## Films with (110) faces screened by density of states near the Fermi level

Which of 13 films with (110) faces had a density of states near the Fermi level of 1.093 states/eV per atom, to within 0.050 states/eV per atom, was determined by calculating one candidate at a time with vdW-DF-cx in SIESTA. The mean nearest-neighbour distance of each candidate was known from earlier calculations and is listed in the table below.

```
candidate,crystal structure,film,mean nearest-neighbour distance (Å)
MnNi(110),CsCl type,6.2 Å,2.435
Co3Ni(110),P4/mmm,5.2 Å,2.417
GaBi(110),zinc blende,6.7 Å,2.779
HfRu(110),CsCl type,6.8 Å,2.734
NiPt(110),P4/mmm,17.1 Å,2.593
V2MnCo(110),P4/mmm,6.1 Å,2.393
FeCoPt2(110),–,"8 Å, Co at the surface",2.549
FeNiPt2(110),–,"8 Å, Ni at the surface",2.544
Al(110),fcc,11.4 Å,2.833
FePt(110),–,"8 Å, Fe at the surface",2.628
MnFePt2(110),–,"8 Å, Mn at the surface",2.650
PtRu(110),P4/mmm,5.7 Å,2.660
YBi(110),rock salt,13.2 Å,3.087
```

Since earlier results for films with (110) faces had mostly paired a larger mean nearest-neighbour distance with a lower density of states near the Fermi level, this relation was used to pick the next candidate. First, MnFePt2(110) was calculated, giving 0.847 states/eV per atom. Since the value was below the target, the search moved to a smaller mean nearest-neighbour distance with FeCoPt2(110), at 2.549 Å, which gave 1.163 states/eV per atom. The linear estimate from the last two results pointed to a mean nearest-neighbour distance of about 2.571 Å, and NiPt(110), whose mean nearest-neighbour distance was 2.593 Å, came closest of the remaining crystals. It gave 1.627 states/eV per atom. With NiPt(110), the result went the wrong way despite the rule of thumb, which showed that the mean nearest-neighbour distance alone did not settle the matter. The search was continued. Since the value was above the target, the search moved to a larger mean nearest-neighbour distance with FePt(110), at 2.628 Å, which gave 1.116 states/eV per atom. This was the crystal that had been looked for, and the search ended.